## Lattice parameter a of K2Na2I2O (I4/mmm) against pressure, aiming for a target value

We want the pressure that brings the lattice parameter a of K2Na2I2O (I4/mmm) to 4.892 Å, give or take 0.020 Å. Calculations with SevenNet-l3i5+D3(BJ), run in SevenNet, are used to find it. Only 0, 1, 2 and 4 GPa are on offer as run settings.

A first calculation at 0 GPa comes out at 5.224 Å.

Because pressure usually shortens the lattice parameters, and the current value is too high, 2 GPa is the setting to try next. It gives 5.023 Å.

By a linear estimate the target sits at about 3.3 GPa, so the next run is at the nearest available setting, 4 GPa. Result: 4.903 Å.

Inside the tolerance, so no further runs are needed. Three runs in all.

The runs above are tabulated here in the sequence they were done.

```
pressure (GPa)  a (Å)
0               5.224
2               5.023
4               4.903
```